In search of the right share of Sc replaced by Al: the formation energy of YSc4N5 (C2/m)

My question here is simple: what share of Sc replaced by Al brings the formation energy of YSc4N5 (C2/m) to −1.351 eV/atom, give or take 0.030 eV/atom? To find out, I ran PET-OMat-S calculations in UPET. Only the following settings could be computed: 0, 25, 50, 75 and 100 %.

I began with 0 %, which gives −1.899 eV/atom. Because I had started at an extreme setting and fallen short, there was only one direction left to go. I moved to 25 % and obtained −1.682 eV/atom. The direction was right, the distance too short. At 75 %, further on, I get −1.345 eV/atom. With −1.345 eV/atom at 75 %, I have reached −1.351 eV/atom within the tolerance, after three runs.